On the number of layers required for a given minimum direct gap of SnSe2 (P6_3mc)

At what number of layers does the minimum direct gap of SnSe2 (P6_3mc) reach 0.542 eV, to within 0.020 eV? This question is addressed here by calculations with LDA in PySCF. The structures used here are those obtained from a previous relaxation with PBE+D3(BJ). The set of settings at which calculations were possible is limited to 1, 2, 3 and 5 layers.

The first calculation, at 1 layer, gives 1.037 eV.

A value that is too high at an extreme setting leaves only one direction open. Accordingly, 2 layers was examined next, and it gave 0.823 eV.

The last step moved the value in the right direction but not far enough, so the next calculation goes further, to 3 layers. It gives 0.673 eV.

The value approached the target without reaching it, so the setting is taken further, to 5 layers, where the result is 0.538 eV.

With 0.538 eV at 5 layers, the target of 0.542 eV is reached within the tolerance after four runs in total.